# Screening crystals that contain phosphorus by their band gap

The task is to find, among 12 crystals that contain phosphorus, a crystal whose band gap is 2.053 eV, allowing a deviation of 0.100 eV. We calculate the candidates one after another with HSE06+D3(BJ) in the unnamed plane-wave code. All structures had been relaxed beforehand, using PBE. To guide the search we use the mean atomic mass, which is known for each candidate and shown in the following table.

| candidate | mean atomic mass (u) |
|---|---|
| GaP (wurtzite) | 50.3 |
| Ga5As4P (R3m) | 67.9 |
| AlGa5P6 (P31m) | 46.8 |
| Al7Sb3As3P (P1) | 57.8 |
| AlIn4Sb3P2 (R3m) | 91.3 |
| Lu2TaPO8 (Cm) | 57.5 |
| Al3GaAsP3 (Cm) | 39.8 |
| TaSbP4O10 (Pc) | 36.7 |
| In7Sb3As3P (P1) | 101.8 |
| Al3As2P (P3m1) | 43.6 |
| Al4SbAs2P (R3m) | 51.3 |
| Ga7Sb3As3P (P1) | 79.2 |

For crystals that contain phosphorus, earlier results suggest a simple rule: where the mean atomic mass is higher, the band gap is mostly smaller. We let this rule guide the search.

We begin with Ga5As4P. Its band gap comes out as 1.251 eV. We are below the target, so we look for a lower mean atomic mass. The choice falls on Al4SbAs2P, with 51.3 u, which gives 1.083 eV. This is a step in the wrong direction, although the rule of thumb suggested otherwise. The mean atomic mass is clearly not all that counts, as the case of Al4SbAs2P shows. Since the value is too low, the next candidate should have a lower mean atomic mass. We take TaSbP4O10 (36.7 u) and find 2.704 eV. Assuming a straight line through the two most recent points, the target should correspond to a mean atomic mass of about 42.6 u. We therefore calculate Al3As2P, whose mean atomic mass of 43.6 u is closest, and obtain 2.076 eV. With this result we have found the crystal we were looking for, and no further candidates need to be examined.